**The formation energy of crystals of space group C2 and a search for a chosen value**

I tried to identify which of 15 crystals of space group C2 has a formation energy matching -0.92 eV/atom within 0.10 eV/atom. For this I ran PBEsol calculations in CP2K 2026.2, one candidate at a time. For every candidate the mean atomic mass was known beforehand, as shown in the table.

```
candidate     mean atomic mass (u)
AlGaCu2Se2S2                 55.73
Ga2In3As5                    85.85
TiSi2O6                      22.23
Al2Ag2SeS3                   55.61
TaNbC2                       74.47
Al2GaIn3Sb6                  99.89
AlGa2In3Sb6                 103.45
TiMoN                        52.61
KLiNb2O6                     32.78
NiCu4Sn                      71.93
Si3SnO8                      27.58
SiGeSe2S2                    53.80
InAlN2                       42.45
Li2TaNbO6                    38.37
Cu4PdSn                      79.89
```

I chose the next candidate based on earlier results for crystals of space group C2, where a higher mean atomic mass usually comes with a higher formation energy.

I started with Si3SnO8, which gave -2.36 eV/atom.

Because the result was too low, I looked for a higher mean atomic mass and chose Al2Ag2SeS3 at 55.61 u. I got -0.72 eV/atom.

A linear estimate from the last two results pointed to a mean atomic mass of about 52.19 u. I picked TiMoN, with 52.61 u, as the closest remaining crystal and obtained -0.98 eV/atom.

This crystal is the one I was looking for, so the search ended there.